### Exercise: choosing among crystals that contain niobium by effective hole mass

Find, among 10 crystals that contain niobium, one with an effective hole mass of 2.89 mₑ within 0.08 mₑ. Each candidate is calculated in turn with PBEsol in GPAW. A separate method, PBE, was used to relax the structures first. Start from minimum direct gap, known for each candidate from earlier calculations.

| candidate | structure | minimum direct gap (eV) |
|---|---|---|
| Li2TaNbO6 | Amm2 | 3.37 |
| YNbO4 | P-4m2 | 2.04 |
| LuNbO4 | P-4m2 | 1.91 |
| NaLiNb2O6 | R3 | 3.21 |
| LiNbS3 | R3c | 0.97 |
| ScNbSi2O8 | I-4m2 | 2.98 |
| YNbSi2O8 | I-4m2 | 2.67 |
| NbAlSi2O8 | I-4m2 | 3.41 |
| ScNbPb2O6 | Amm2 | 2.76 |
| Li2TaNbO6 | R-3 | 2.88 |

Earlier results for crystals that contain niobium show minimum direct gap and effective hole mass mostly rising together: a larger minimum direct gap, a larger effective hole mass. The next candidate is chosen accordingly.

First, ScNbPb2O6. Its effective hole mass comes out as 0.61 mₑ. Since the value is too low, Li2TaNbO6 (Amm2) follows, its minimum direct gap being larger at 3.37 eV. It yields 3.23 mₑ. A straight line through the last two results puts the target at a minimum direct gap of about 3.29 eV. Of the crystals left, NaLiNb2O6 comes nearest (3.21 eV), and it gives 2.88 mₑ. Its value matches 2.89 mₑ within the tolerance, so this is the crystal looked for.